Looking among crystals that contain antimony for a given estimated Vickers hardness

Target: an estimated Vickers hardness of 3.93 GPa (tolerance 0.10 GPa) among 14 crystals that contain antimony. I run PET-OMAD-S in UPET on one candidate after another. Earlier calculations give the following bulk modulus for the candidates:

```
candidate,structure,bulk modulus (GPa)
InBSbP,P3m1,74
Ga4In2Sb3AsP2,P1,55
Al3GaSb2AsP,Pm,61
Ga6Sb2AsP3,P3m1,64
GaInSb2,F-43m,43
AlGa3Sb4,R3m,48
Al5SbAs3P,Cm,66
In5Sb3As2,Imm2,46
Al4SbAs3,I-42m,62
B4SbAs3,P-43m,122
Ga3InSb4,R3m,46
GaIn4SbAs4,R3m,53
Al2In6Sb7As,Cm,45
GaSb,zinc blende,48
```

Earlier results for crystals that contain antimony show that those with a higher bulk modulus mostly have a higher estimated Vickers hardness. I use this to choose the next candidate.

1. For Al5SbAs3P, the first candidate, the estimated Vickers hardness is 5.30 GPa.
2. The result is too high. Next is Ga4In2Sb3AsP2, with a bulk modulus of 55 GPa, which is lower. It gives 4.36 GPa.
3. Too high. I switch to a lower bulk modulus, choosing GaIn4SbAs4 at 53 GPa: 3.94 GPa.

That is the one. I stop here.